At which strain along [001] under uniaxial stress does the transverse strain of ZnCd2Pt (P4/mmm) reach −0.856 %, within 0.100 %? Calculations with LDA in VASP should answer this. The available settings are -2, -1, +1 and +2 %, and no others.

At −1 %, the result is 0.528 %. The value so far is too high. Since a crystal that is stretched in one direction usually shrinks across it, the next setting to try is +1 %. It gives −0.561 %. A linear estimate from the last two points puts the target near +1.5 %. We run the closest available setting, +2 %, and get −1.037 %. No setting meets the target. +1 % and +2 % are neighbours, and −0.856 % lies between their results, but neither is within the tolerance. The closest is +2 %, at −1.037 %. A straight line between the two reaches −0.856 % at about +1.6 %.